# Search among crystals that contain selenium for a crystal with a given effective hole mass

Candidates from 13 crystals that contain selenium are calculated one by one with r2SCAN in the unnamed plane-wave code until one has an effective hole mass of 0.393 mₑ within 0.030 mₑ. Values of band gap for all candidates, taken from earlier calculations, are as follows.

```
candidate           band gap (eV)
ZnCd3Te2Se2 (Fmm2)          0.990
KInSe2 (R-3m)               1.661
CaAlGaSe4 (I-4)             3.053
MgTiSe3 (R-3)               0.603
Na3Y3Se5S (Cm)              2.338
MgZn2Te2Se (Cm)             1.470
MgZnSe2 (Pmc2_1)            2.505
LiAl2AgSe4 (I-4)            2.612
NaLiCu2Se2 (Immm)           1.216
MgZn4SeS4 (R3m)             2.221
Zn4TeSe3 (P3m1)             1.040
Cd2HgSeS2 (Cm)              0.713
Mg2Cd2HgSe5 (C2)            1.478
```

Previous results for crystals that contain selenium link a larger band gap mostly to a larger effective hole mass, and the choice is based on this.

We start with ZnCd3Te2Se2, whose effective hole mass comes out as 0.230 mₑ. Too low. The next candidate has a larger band gap: MgZn2Te2Se, at 1.470 eV, gives 0.359 mₑ. Linearly, the last two results point to a band gap of about 1.597 eV. Among the remaining candidates, KInSe2 (1.661 eV) is closest. It gives 0.581 mₑ. From the last two results, a straight line suggests a band gap of about 1.499 eV. Mg2Cd2HgSe5, with 1.478 eV, is nearest among the rest and gives 0.407 mₑ. This is the crystal sought, and the search ends.